The question is which of 13 crystals of space group R-3m has a density of 10.2 g/cm³, within 0.3 g/cm³. We calculate the density with r2SCAN+rVV10 in VASP, one candidate at a time. For each candidate the mean atomic mass is already available, as listed below.

```
candidate    mean atomic mass (u)
KLaTe2                        108
ZrTi6N7                        34
Pb4Bi2Te2S5                   128
LiHF2                          11
Pb4Sb2Te2S5                   114
GaInAs2                        84
ZrNCl                          47
Pb4P2Te2S5                    100
K4CdAs2                        60
PtTe                          161
Tl2O                          142
NbO2                           42
Pb4As2Te2S5                   107
```

We can lean on what is known for crystals of space group R-3m. There, those with a higher mean atomic mass have mostly shown a higher density, and this guides the choice.

Let's begin with Pb4Bi2Te2S5. Its density is 7.5 g/cm³. Since that's too low, we look for a higher mean atomic mass. For PtTe the mean atomic mass is 161 u, and the result is 11.6 g/cm³. If we draw a straight line through the last two points, the target sits at a mean atomic mass near 150 u. The closest remaining candidate is Tl2O, at 142 u, which gives 10.4 g/cm³. This result falls within the tolerance, which makes this crystal the one being looked for.